Finding the biaxial strain in the (001) plane at which SrSnO3 (Imma) attains a chosen band gap

Using PBE+D3(BJ) in CP2K 2026.2, I searched for the biaxial strain in the (001) plane at which the calculated band gap of SrSnO3 (Imma) equals 1.477 eV to within 0.010 eV. Calculations can be carried out only at the following settings: -1.5, -0.75, 0, +0.75 and +1.5 %.

My first run used +0.75 % and gave a value of 1.399 eV. The result is too low, but one point cannot show the direction of change, so I added a run at -0.75 %. This gave 1.548 eV.

From a linear estimate through the last two points, the target should lie at roughly -0.04 %. I chose 0 % as the nearest available setting, which gave 1.476 eV. The result agrees with the target within the tolerance, and the search was complete after three runs.